## Screening crystals that contain copper by minimum direct gap

I have 10 crystals that contain copper to choose from and want one with a minimum direct gap of 0.533 eV, within 0.080 eV. The minimum direct gap is calculated with HSEsol in VASP 6.6.1, candidate by candidate. Before these calculations, I relaxed the crystal structures with PBE.

The mean atomic mass of each candidate is already known and is listed below.

```
candidate             mean atomic mass (u)
SrLuCuS3 (Cmcm)                      70.39
MgCuP (Pnma)                         39.61
GaCuTeS (I2_12_12_1)                 73.23
GaCuSe2 (I-42d)                      72.80
SrCu2SnSe4 (Ama2)                    81.16
AlCuS2 (I-42d)                       38.66
Cu3TeS3Cl (R3m)                      56.23
InCu7O4 (P2/m)                       51.97
InCuSe2 (I-42d)                      84.08
Cu2ZnSnSe4 (I-42m)                   78.38
```

For crystals that contain copper, earlier results suggest that the minimum direct gap is mostly smaller where the mean atomic mass is higher. I let this guide the search.

I begin the search with GaCuSe2 and obtain a minimum direct gap of 1.026 eV. That is too high, so I turn to a crystal with a higher mean atomic mass: InCuSe2, whose mean atomic mass is 84.08 u. It gives 0.544 eV. This is the crystal I was looking for, so the search ends here.